The task is to find a crystal with a formation energy of -0.892 eV/atom, within 0.080 eV/atom, among 11 crystals of space group P2/m. Calculations run one by one with PW91 in SIESTA.

Known mean nearest-neighbour distances from earlier calculations, listed by candidate:

```
candidate,mean nearest-neighbour distance (Å)
ReW6Mo,2.74
Cr7W,2.46
Ta2NbWSe8,2.57
Ta2NbWO8,2.02
HfTa2NbN4,2.21
WMo7,2.74
Zr2TiN3,2.22
Ta2NbWS8,2.43
ZrTa2NbN4,2.21
TaNb5,2.85
TaMo5,2.73
```

Guide for this search: among crystals of space group P2/m, those with a larger mean nearest-neighbour distance mostly have a higher formation energy. This comes from earlier results.

The first candidate is ReW6Mo. Its formation energy comes out as 0.025 eV/atom. The value is too high, so the search moves to a smaller mean nearest-neighbour distance. Cr7W has 2.46 Å, and its result is 0.114 eV/atom. Cr7W went the wrong way. So the mean nearest-neighbour distance alone does not decide the result. The search continues. Being too high, the result points towards a smaller mean nearest-neighbour distance, so HfTa2NbN4 is tried next. Its mean nearest-neighbour distance is 2.21 Å, and it yields -1.356 eV/atom. Linear estimate: mean nearest-neighbour distance about 2.29 Å. Closest left: Zr2TiN3, at 2.22 Å. Value: -1.962 eV/atom. Unexpected: Zr2TiN3 ends up further from the target. The mean nearest-neighbour distance is not the whole story. The search continues. Since the value lies below the target, Ta2NbWS8 is chosen next for its larger mean nearest-neighbour distance of 2.43 Å. It yields -0.871 eV/atom. This is the crystal that was looked for. The search ends here.